For NaTaN2 (R-3m), the minimum direct gap depends on biaxial strain in the (11-20) plane. Which value gives 3.024 eV, within 0.010 eV? HSE06@PBE calculations in GPAW decide. All structures come from an earlier relaxation with r2SCAN. For this search, the available settings are -2.4, -1.6, -0.8 and 0 %. Values in between cannot be calculated.

The first run, at 0 %, gives 3.150 eV.

The first run used the setting at one end of the range. Its result was too high. Only settings on one side remain, so -0.8 % comes next. It gives 3.085 eV.

Draw a straight line through the last two results. It hits the target at about -1.55 %. We run the nearest setting, -1.6 %, and get 3.017 eV.

The result matches 3.024 eV within the tolerance. We stop here.